# Crystals that contain germanium and their densities: finding a match

Let's find which of 15 crystals that contain germanium reaches a density of 6.4 g/cm³, within 0.2 g/cm³. The density of each candidate comes from PBE in GPAW 26.7.0, one at a time. Here's the mean atomic mass of each candidate, known before we start.

| candidate | structure | mean atomic mass (u) |
|---|---|---|
| Hf2GeSn | P3m1 | 137 |
| TaSiGe2 | P-4m2 | 89 |
| Ge2Bi2Te4S | Cm | 123 |
| Si4GeC3 | P-43m | 28 |
| GeSn3C2 | C222_1 | 75 |
| Zr2Si3GeN8 | C2/m | 32 |
| Nb3V3GeSn | Pmm2 | 78 |
| Fe6SiGe | P4/mmm | 54 |
| Si2GeSn2C3 | Cm | 50 |
| Ir4SiGe | P-6m2 | 145 |
| ZnGeAs2 | P-4m2 | 72 |
| Si2Ge4SnPb | I-4 | 84 |
| Si3Ge2C3 | Cmm2 | 33 |
| Zn4SiGeO8 | P3m1 | 35 |
| CsNaGeF6 | F-43m | 38 |

For crystals that contain germanium, the mean atomic mass and the density have mostly risen together in earlier results: a higher mean atomic mass, a higher density. That tells us where to look next.

Let's begin with ZnGeAs2. Its density is 5.1 g/cm³. We're under the target, so the next candidate should have a higher mean atomic mass. Si2Ge4SnPb has 84 u, and it comes out at 5.3 g/cm³. The result is below the target, so we pick a crystal with a higher mean atomic mass, namely TaSiGe2 at 89 u, and get 6.1 g/cm³. Too low. We go to a higher mean atomic mass and take Ge2Bi2Te4S, whose mean atomic mass is 123 u. That gives 6.4 g/cm³. So this crystal is the match, and the search ends after four runs.